At which pressure does the lattice parameter a of BaTiO3 (cubic perovskite) reach 3.8932 Å, within 0.0050 Å? Calculations with rigid-ion Morse in LAMMPS 22 Jul 2025 can answer this. Runs were possible at a fixed set of settings only. These were 0, 4, 8, 12 and 16 GPa.

A first calculation at 4 GPa gives 3.9716 Å. It is known that pressure usually shortens the lattice parameters. With the value too high, the search turns to 8 GPa. The result there is 3.9439 Å.

A linear estimate from the last two results points to about 15.3 GPa. We run the closest setting, 16 GPa, and get 3.8957 Å. The target is reached, and the search ends after three runs.